The aim is to find the biaxial strain in the (0001) plane at which ZrHf5N6 (P-6m2) attains a volume per atom of 11.152 Å³ (tolerance 0.030 Å³). Calculations with PBEsol in GPAW are used to answer this. The admissible settings are limited to -3, -2, -1 and 0 %.

Starting at 0 %, the value obtained is 11.505 Å³. At this stage the result is too high. It is known that stretching a crystal usually gives it more volume. The search therefore moves to -2 %, where the value is 11.159 Å³. The value is sufficiently close to the target of 11.152 Å³, and the search is complete after two runs.